Which of the crystals with the cubic perovskite structure has the volume per atom we want?

We search 9 crystals with the cubic perovskite structure for one with a volume per atom of 35.76 Å³, allowing 1.00 Å³ either way. Each candidate is calculated on its own, with r2SCAN in the unnamed plane-wave code.

The mean atomic mass is already known for every candidate. Here it is:

| candidate | mean atomic mass (u) |
|---|---|
| KBaI3 | 111.43 |
| KNbO3 | 36.00 |
| CsHgBr3 | 114.64 |
| NaMgI3 | 85.60 |
| NaHgF3 | 56.11 |
| NaCdCl3 | 48.35 |
| YCuSe3 | 77.87 |
| BeNiAg3 | 78.26 |
| CsVO3 | 46.37 |

Earlier results tell us something useful about crystals with the cubic perovskite structure: when the mean atomic mass is higher, the volume per atom is mostly larger as well. This guides which candidate we pick.

First we calculate YCuSe3 and get a volume per atom of 21.86 Å³.

We are below the target, which points to a higher mean atomic mass. The next candidate is CsHgBr3, with a mean atomic mass of 114.64 u, and it gives 35.15 Å³.

This is the one we were after, with the target of 35.76 Å³ met, and the search ends after two runs.